Dependence of the uniaxial stress of TiN (rock salt) on strain along [001] under uniaxial stress

The search determines the strain along [001] under uniaxial stress at which the uniaxial stress of TiN (rock salt) reaches -11.6 GPa to within 1.0 GPa, using PBE calculations in VASP 6.6.1. The runs are restricted to -2, -1, +1 and +2 %.

The search starts at -1 %, with -5.5 GPa. It is known that more stretching needs more tensile stress. As the value obtained so far is too high, -2 % is chosen next and yields -11.5 GPa. As this lies within the tolerance, no further runs are needed. The search took two runs.